Calculations with PET-OMAD-S in UPET 0.3.1 were used to find at which strain along [11-20] under uniaxial stress the transverse strain of LaMgTl (P-62m) came to 0.28 %, within 0.05 %. Runs were possible only at -1.6, -0.8, +0.8 and +1.6 %.

The first calculation was done at +1.6 % and gave -0.42 %.
The last value was too low. The next setting, -0.8 %, was taken from the side indicated by the fact that a crystal that is stretched in one direction usually shrinks across it, and the run gave 0.27 %.
The result matched the target of 0.28 % within the tolerance, and no further runs were made.